The target is an ionisation energy of 6.92 eV, with a tolerance of 0.09 eV. There are 11 films that contain zirconium to choose from. We calculate them one at a time, with HSE06 in VASP. Before these calculations, the structures were relaxed. The method used for that step was PBEsol. We already know the band gap for every candidate from earlier calculations. Here they are.

| candidate | crystal structure | film | band gap (eV) |
|---|---|---|---|
| ZrInAgTe3(010) | P2_1/m | 8.2 Å | 1.1 |
| ZrSe2(100) | P2_1/c | 12.8 Å | 1.0 |
| ZrPtSn2Te8(110) | – | 11 Å, Zr at the surface | 0.4 |
| ZrTiO4(100) | – | 10 Å, O at the surface | 3.9 |
| ZrO2(100) | P4_2/nmc | 3.6 Å | 5.1 |
| ZrNF(110) | half-Heusler | 5.5 Å | 3.7 |
| ZrHfO4(001) | – | 7 Å, O at the surface | 5.2 |
| ZrTiS4(010) | P2_1/m | 3.7 Å | 2.3 |
| ZrGeO4(100) | I-4m2 | 7.6 Å | 4.5 |
| ZrHfS4(010) | P2_1/m | 3.8 Å | 2.7 |
| Zr3S2O4(001) | – | 8 Å, S at the surface | 2.5 |

The band gap is a good guide here. For films that contain zirconium, earlier results show that a larger band gap mostly means a higher ionisation energy. We choose candidates with this in mind.

1. Let us begin with Zr3S2O4(001). Its ionisation energy is 7.26 eV.
2. The value lies above the target. The next candidate should have a smaller band gap. ZrTiS4(010) has 2.3 eV, and it gives 6.94 eV.

That is a match. The crystal meets the target of 6.92 eV, and the search ends after two runs.